# Locating the shear strain between [11-20] and [1-100] that yields a desired band gap for AlGaO3 (R32)

For AlGaO3 (R32), we vary the shear strain between [11-20] and [1-100] until the band gap matches 3.88 eV to within 0.01 eV, calculated with PBEsol in VASP 6.6.1. Only the settings 0, +1.5, +3 and +4.5 % are admissible for the calculations.

The first run, at 0 %, gives 3.96 eV. The opening run at the edge of the range produced a value that is too high. With one side excluded, the search continues at +3 %, which yields 3.91 eV. Drawing a straight line through the last two results points to about +4.8 %. The run at +4.5 %, closest to this, gives 3.88 eV. This lies within the tolerance, and the search ends after three runs.